The target is a density of 7.511 g/cm³ for Ta3NbN4O4 (Cm), with a tolerance of 0.020 g/cm³. The setting to be varied is the biaxial strain in the (001) plane. All runs use r2SCAN in VASP. The choice of setting is limited. A run can be made at 0, +1, +2 and +3 % only.

The first setting is 0 %. It gives 7.733 g/cm³.

So far the result is too high. It is known that stretching a crystal usually lowers its density. The search therefore moves to +2 %. The value there is 7.515 g/cm³. This lies within the tolerance of the target, so the search ends.